Minimum direct gap of Sn2TeSe (Pmn2_1) as a function of strain along [100] under uniaxial stress

At what strain along [100] under uniaxial stress does the minimum direct gap of Sn2TeSe (Pmn2_1) come to 0.65 eV, within 0.01 eV? Calculations with LDA in GPAW with local orbitals answer this. Structural relaxation preceded the calculations and was done with r2SCAN+rVV10. Results are available solely for 0, +0.8, +1.6 and +2.4 %.

The first run, at 0 %, gives 0.76 eV. A value above the target at the outermost setting leaves settings on one side only. The next, +1.6 %, yields 0.69 eV.

A linear estimate places the target at about +2.51 %. The run at the nearest setting, +2.4 %, yields 0.65 eV. The target of 0.65 eV is thus met within the tolerance.

All runs are summarized below in the order in which they were carried out.

```
strain (%)  minimum direct gap (eV)
0                              0.76
1.6                            0.69
2.4                            0.65
```